Which of 10 crystals of space group I4mm has a band gap of 1.0 eV, within 0.1 eV? Candidates are calculated one at a time with r2SCAN in VASP 6.6.1.

The table lists the mean nearest-neighbour distance for each candidate, taken from earlier calculations.

| candidate | mean nearest-neighbour distance (Å) |
|---|---|
| BaCaTiO4 | 2.1292 |
| Sr3HfGeO7 | 2.1010 |
| TaSbO5 | 1.8954 |
| CdSnO2 | 2.1605 |
| WSiC | 2.1479 |
| BaCaHf2O6 | 2.1635 |
| ZrHfMoN3 | 2.1814 |
| SnPb4Se2S3 | 2.8916 |
| SrPd2BiP | 2.6743 |
| BaSrTiO4 | 2.1671 |

For crystals of space group I4mm, the band gap is mostly smaller where the mean nearest-neighbour distance is larger, according to earlier results. The next candidate is chosen on this basis.

BaCaTiO4 comes first and gives 2.2 eV.

This is too high, so the next candidate has a larger mean nearest-neighbour distance: ZrHfMoN3, with 2.1814 Å. It gives 0.0 eV.

Since the value is too low, the next candidate is CdSnO2, whose mean nearest-neighbour distance is smaller (2.1605 Å). Result: 1.0 eV.

This crystal is the one sought, and the search ends.